This section looks for one among 8 crystals of space group P3m1 that contain carbon with a minimum direct gap of 0.56 eV, within 0.07 eV. Candidates are calculated one at a time with HSE06 in VASP 6.6.1. The crystal structures had been relaxed with PBE before these calculations.

The following table gives the mean atomic mass of every candidate. This property is known in advance.

| candidate | mean atomic mass (u) |
|---|---|
| TiSi5C6 | 22 |
| BaCd2TeC | 100 |
| HfSi3C4 | 39 |
| Si2SnC3 | 35 |
| Si3SnC4 | 31 |
| Si2PbC3 | 50 |
| TiSi2C3 | 23 |
| Si3Sn2C5 | 38 |

Earlier work on crystals of space group P3m1 that contain carbon gives a rule. A higher mean atomic mass mostly means a smaller minimum direct gap. The search follows this rule.

The search begins with Si2SnC3, which gives 3.44 eV. The result is too high. The next candidate is BaCd2TeC, with a higher mean atomic mass of 100 u. It gives 0.58 eV. This crystal is the one sought. The search took two runs.